**Candidate search by formation energy across crystals that contain calcium**

To find which of 11 crystals that contain calcium reaches a formation energy of -2.6858 eV/atom (within 0.1000 eV/atom), candidates were run one by one with MACE-MPA-0 in MACE 0.3.16.

For each candidate, the volume per atom is already known from earlier calculations:

```
candidate      structure  volume per atom (Å³)
Ca2Ta2O7           Fd-3m                 13.37
BaCaGa8             Cmmm                 22.19
CaZrS3              Pnma                 22.18
SrCaO2              Pnma                 16.27
CaInAgSe3             Cm                 31.34
BaCaTiO4            I4mm                 14.35
BaCaAl4Si2Pb2       P3m1                 25.97
Sr7CaTi8O24        Pm-3m                 12.20
BaCaTiNbO6          Pmmm                 13.12
Ca3PbSe4            Pmmm                 27.68
RbCaYTe3            Cmcm                 39.59
```

As earlier results for crystals that contain calcium show, a larger volume per atom usually means a higher formation energy. Candidates are chosen with this in mind. Sr7CaTi8O24 was calculated first and gives -3.2874 eV/atom. That is too low, so a crystal with a larger volume per atom is next: BaCaTiO4, with a volume per atom of 14.35 Å³. It gives -3.0972 eV/atom. The next choice follows a straight line through the last two results, which reaches the target at a volume per atom near 19.00 Å³. Nearest remaining is SrCaO2 (16.27 Å³), with -2.8752 eV/atom. With the result too low, the search moves to BaCaGa8, whose volume per atom is 22.19 Å³, a larger value. It yields -0.4097 eV/atom. With the result too high, the search moves to CaZrS3, whose volume per atom is 22.18 Å³, a smaller value. It yields -1.7305 eV/atom. After five runs, the search ends without a candidate. The guiding rule and the data collected place the required volume per atom between 16.27 Å³ and 22.18 Å³, and no remaining untried candidate lies there. Closest result: SrCaO2, with -2.8752 eV/atom.